**Finding the strain along [0001] under uniaxial stress that gives WS2 (R3m) a chosen density**

The question here is at which strain along [0001] under uniaxial stress the density of WS2 (R3m) reaches 7.98 g/cm³, within 0.01 g/cm³. We answer it with calculations using PBE+D3(BJ) in GPAW 26.7.0. Calculations are available only at the following settings: -1.5, -1, -0.5 and 0 %.

Starting at 0 %, we obtain 7.91 g/cm³.

We know that stretching a crystal usually lowers its density. With the value too low, the next run uses -1 % and gives 7.98 g/cm³.

The target is reached at -1 %, where the value is 7.98 g/cm³. That took two runs altogether.